Matching a wanted bulk modulus among crystals that contain indium

Which of 9 crystals that contain indium has a bulk modulus of 43.95 GPa, within 1.00 GPa? I calculated the bulk modulus with PBE+D3(BJ) in VASP 6.6.1, one candidate at a time.

Earlier calculations already give the volume per atom of each candidate, and I have collected them in the table below.

| candidate | structure | volume per atom (Å³) |
|---|---|---|
| InSe | C2/m | 25.91 |
| In4SeS3 | P3m1 | 27.12 |
| In2SeS | R3m | 27.69 |
| ScInO3 | P3m1 | 13.02 |
| NaInI4 | P3m1 | 34.65 |
| InAs | wurtzite | 28.58 |
| GaInSe3 | R3m | 25.43 |
| GaInAs2 | P-4m2 | 25.66 |
| GaIn3Te4 | P3m1 | 33.98 |

Earlier results offer a useful hint for crystals that contain indium. Those with a larger volume per atom mostly have a lower bulk modulus, so I chose with that in mind. The first candidate is ScInO3, and its bulk modulus comes out as 104.68 GPa. The value is too high, so the next candidate has a larger volume per atom: In2SeS, at 27.69 Å³, giving 28.61 GPa. Drawing a straight line through the last two results, I expect the target near a volume per atom of 24.73 Å³. The closest candidate left is GaInSe3, at 25.43 Å³, which gives 36.37 GPa. The window I ended up with runs from 13.02 Å³ to 25.43 Å³. That is where the volume per atom of the crystal I wanted ought to fall, given the rule I followed and the numbers from three runs. But none of the candidates I had yet to try has a volume per atom inside it. The closest was GaInSe3, at 36.37 GPa.